Screening of crystals of space group Pmmm for a target density of states near the Fermi level

Among 10 crystals of space group Pmmm, we seek a crystal whose density of states near the Fermi level equals 0.7 states/eV per atom to within 0.1 states/eV per atom. Candidates are calculated one after the other with PBE, using FLEUR. The geometries on which these values rest were obtained by relaxation with PBEsol.

The candidates are listed below with their mean atomic mass, which is known beforehand.

```
candidate,mean atomic mass (u)
ZnSnB4,38
AlFeNiRh,61
LiYZnP2,45
CoNiPt2,127
GaInNi4Sn2,82
AlFePdRh,73
HfTiSi2,71
AlFePtRh,95
AlCoNiIr,84
MnCoNiPt,92
```

Among crystals of space group Pmmm, a higher mean atomic mass has mostly gone with a higher density of states near the Fermi level in earlier results, and the choice is made accordingly.

The search begins with HfTiSi2. Its density of states near the Fermi level is 0.5 states/eV per atom.

Being below the target, the result points to a crystal with a higher mean atomic mass. For AlCoNiIr, with 84 u, the calculation gives 1.2 states/eV per atom.

The last two results, connected by a straight line, point to a mean atomic mass of about 75 u. The next candidate is therefore AlFePdRh, whose mean atomic mass of 73 u is closest. Its result is 0.8 states/eV per atom.

The crystal thus meets the target of 0.7 states/eV per atom, and no further candidate is examined.